Calculations with GLLB-SC in GPAW were performed for one candidate at a time, in order to identify among 8 crystals of four elements one whose minimum direct gap is 3.8 eV, within 0.1 eV. The crystal structures had previously been relaxed with PBEsol. The mean atomic mass of each candidate is already known and is listed below.

| candidate | mean atomic mass (u) |
|---|---|
| BaSrTi2O6 (Fm-3m) | 41.7 |
| HfTiSe2S2 (C2) | 74.7 |
| Sc2ZrPbO6 (P2_1/c) | 48.4 |
| AlInSn2O6 (R3) | 47.5 |
| CaLiAlF6 (P312) | 20.9 |
| AlGaSbAs (Pmm2) | 73.3 |
| Cs2AgAsBr6 (Fm-3m) | 92.8 |
| SrTi2PbO6 (I-42m) | 48.7 |

The selection was guided by earlier results for crystals of four elements, in which a higher mean atomic mass is mostly accompanied by a smaller minimum direct gap.

A value of 3.5 eV was obtained for the first candidate, SrTi2PbO6.

This result is too low, so a candidate with a lower mean atomic mass was taken next: AlInSn2O6, with a mean atomic mass of 47.5 u. It gave 2.7 eV.

The calculation for AlInSn2O6 contradicted the rule of thumb by moving away from the target. Other factors besides the mean atomic mass are therefore involved, and the search was continued. As the value fell short of the target, BaSrTi2O6, whose mean atomic mass is lower at 41.7 u, was calculated next and gave 3.8 eV.

The result matches the target of 3.8 eV, and the search among the crystals was ended.